Target: a uniaxial stress of -1.49 GPa for Al8Sb3As3P2 (P3m1), within 0.30 GPa. Calculations with PBE in VASP search over strain along [0001] under uniaxial stress. Only the settings -2.4, -1.2, +1.2 and +2.4 % are available for runs.

At -2.4 %, the result is -2.90 GPa. The value so far is too low. Since more stretching needs more tensile stress, the next run uses +1.2 %, which gives 1.42 GPa. The last two runs, joined by a straight line, point to about -1.2 %. -1.2 % is the closest available and gives -1.45 GPa. That meets the target of -1.49 GPa within tolerance. The search stops here, after three runs.